At which pressure does the mean nearest-neighbour distance of ScAlBi2O6 (P4/mmm) come to 2.050 Å, within 0.001 Å? We answer this with calculations using PBEsol in VASP 6.6.1. The setup permits runs at 0, 1.5, 3 and 6 GPa. No intermediate or further settings enter the calculation.

We begin with a run at 0 GPa. It gives 2.061 Å. So far the value is too high. We know that pressure usually brings the atoms closer together. The next run therefore uses 1.5 GPa and returns 2.056 Å. Drawing a straight line through the last two results, we expect the target at about 3.3 GPa. The run at 3 GPa, the nearest setting, yields 2.051 Å. The result meets the target of 2.050 Å within the tolerance, so the search stops here.